At which pressure does the lattice parameter a of HfTiSnPbO6 (F-43m) reach 7.92 Å, within 0.01 Å? Calculations with PET-MAD-S 1.6 in UPET answer this. Runs are possible at 0, 3, 6 and 9 GPa, and not at any setting in between.

The first run, at 0 GPa, gives 8.05 Å. It is known that pressure usually shortens the lattice parameters. As the value obtained so far is too high, the search moves to 3 GPa, and the result there is 8.00 Å. A linear estimate from the last two results places the target near 7.8 GPa, so the next run is at 9 GPa, the closest setting. It gives 7.92 Å. This is within the tolerance of the target, so the search ends after three runs.